We look for a crystal with a volume per atom of 28.021 Å³, within 0.400 Å³, among 9 crystals that contain selenium, calculating one candidate after another with r2SCAN in the unnamed plane-wave code. The candidates and their known values of mean atomic mass are these:

```
candidate,mean atomic mass (u)
MgHgSe2 (I-42d),95.7
Si4Se7S (C2),58.1
Cu2AgSbSe4 (I-42m),84.1
LiIn5Se8 (F-43m),86.6
BeCd4Te4Se (R3m),104.8
Zn2Cd2SeS3 (P3m1),66.3
SnPb3Te2Se2 (Pm),144.2
BeSe (NiAs type),44.0
LiAuSe (P6_3/mmc),94.3
```

Previous results for crystals that contain selenium suggest a useful rule: where the mean atomic mass is higher, the volume per atom is mostly larger too. The search makes use of this. We start with BeSe, which gives 14.838 Å³. The result falls short, pointing to a crystal with a higher mean atomic mass. We take BeCd4Te4Se, at 104.8 u, and obtain 31.389 Å³. From the last two results, the linear estimate is a mean atomic mass of about 92.4 u. LiAuSe comes nearest among those not yet tried, with 94.3 u, and gives 20.281 Å³. A linear estimate from the two latest results places the target at about 101.6 u in mean atomic mass. MgHgSe2, at 95.7 u, is the closest remaining candidate, giving 27.823 Å³. This crystal is the one the search set out to find.